Selecting from crystals of three elements on the basis of longitudinal speed of sound

To find which of 11 crystals of three elements reaches a longitudinal speed of sound of 6.984 km/s within 0.100 km/s, calculations with PBEsol in VASP are made candidate by candidate. For each candidate, earlier calculations give the mean nearest-neighbour distance shown in the table.

```
candidate	mean nearest-neighbour distance (Å)
BaSnF6 (R-3m)	2.084
GaIn3Sb4 (Amm2)	2.740
TiAlNi2 (Heusler)	2.523
Nb6SnSb (Pm-3)	2.680
ZrHfO4 (Cmmm)	2.080
YInN2 (P-4m2)	2.202
AsP2N5 (Cm)	1.691
GaIn2As3 (I-4m2)	2.555
AlCuTe2 (I-42d)	2.574
In2AsP (P3m1)	2.572
RbNa3F4 (Pm-3m)	2.516
```

Since earlier results for crystals of three elements show a larger mean nearest-neighbour distance mostly going with a lower longitudinal speed of sound, the candidates are chosen accordingly.

The first candidate is BaSnF6, and its longitudinal speed of sound comes out as 4.074 km/s. With the result below the target, AsP2N5 is chosen for its smaller mean nearest-neighbour distance of 1.691 Å. It gives 7.384 km/s. With the result above the target, ZrHfO4 is chosen for its larger mean nearest-neighbour distance of 2.080 Å. It gives 6.927 km/s. The crystal thus meets the target within the tolerance, and the search ended.